The aim is to find the biaxial strain in its plane that gives ZrHfS4 (single layer) a film height of 2.871 Å, within 0.010 Å. This is worked out with a series of calculations using SevenNet-l3i5 in SevenNet 0.13.0. The possible settings are 0, +1.5, +3 and +6 %. Runs at other values are not an option.

We start at +6 % and get 2.696 Å. The opening run sat at one end of the range of settings, and its value was too low. With only one direction left to explore, we move to +1.5 %, which produces 2.868 Å. That is close enough, and the search ends.